The question addressed is which strain along [100] under uniaxial stress brings the band gap of SnPb2O3 (P2_1/m) to 0.94 eV, within 0.01 eV. Answers are obtained from HSE06@PBE calculations carried out in GPAW. The calculations were performed on structures that had been relaxed with rev-vdW-DF2 beforehand. Within this study, a crystal can be evaluated at -3.6, -2.4, -1.2 and 0 % only.

At 0 %, the initial calculation yields 1.04 eV.

The first run used the extreme setting, and the value it gave is too high. Only settings on one side of the range remain, so -2.4 % is tried next. It gives 0.95 eV. This is within the tolerance around the target, and no further runs are needed. The search required two runs in total.